# Finding the share of Ta replaced by Sb at which Ta2O5 (Pmmn) reaches a wanted maximum gap near the Fermi level

This search targets a maximum gap near the Fermi level of 3.811 eV (within 0.030 eV) for Ta2O5 (Pmmn), varying the share of Ta replaced by Sb. All runs use HSE06 in the unnamed plane-wave code. Runs can be performed at 0, 6.25, 12.5 and 25 %, but not at any intermediate setting.

A first run at 0 % gives 3.902 eV. A value that is too high at an end setting leaves only one direction open. Moving that way, we try 6.25 % next and find 3.869 eV.

Drawing a straight line through the latest two points puts the target near 17.2 %. At 12.5 %, the closest setting, the result is 3.800 eV. The result falls within the tolerance, and no further runs are needed.